This workflow looks for the pressure that brings the mean nearest-neighbour distance of K2AgWBr6 (Fm-3m) to 2.7621 Å, allowing a deviation of 0.0030 Å, and answers the question with PBEsol calculations in VASP. Runs are possible only at the following settings: 0, 1, 2 and 4 GPa.

The first run, at 0 GPa, gives 2.8009 Å. The value obtained so far is too high. Because pressure usually brings the atoms closer together, the search moves to 1 GPa, which gives 2.7808 Å. A linear estimate based on the last two runs gives about 1.9 GPa, and the run at the nearest available setting, 2 GPa, results in 2.7632 Å. At 2 GPa, the value of 2.7632 Å satisfies the target, so the search stops here after three runs.